Searching crystals of space group Pn-3m for a chosen elastic constant C12

Here is our question. Which of 12 crystals of space group Pn-3m has an elastic constant C12 of 117.0 GPa, within 3.0 GPa? We calculate the elastic constant C12 for one candidate at a time, using PBEsol in VASP. The next table shows one known value per candidate. It is the mean nearest-neighbour distance, taken from earlier calculations.

```
candidate	mean nearest-neighbour distance (Å)
Au2S	2.2671
In2O	2.1771
Cu2S	2.1115
Ag2O	2.0367
Au2O	2.0295
Na2O	2.1676
Ag2Se	2.4204
Cd3Sb2	2.9035
Ag2S	2.3062
Na2Se	2.6979
Cu2Se	2.2293
Cu2O	1.8325
```

For crystals of space group Pn-3m, a larger mean nearest-neighbour distance mostly goes with a lower elastic constant C12. Earlier results show this. It helps us pick the next candidate.

First we calculate Au2S. The result is 80.0 GPa. The value lies below the target. The next candidate should have a smaller mean nearest-neighbour distance. Au2O has 2.0295 Å, and it gives 117.2 GPa. We are done. Au2O gives 117.2 GPa, close enough to 117.0 GPa. In total we needed two runs.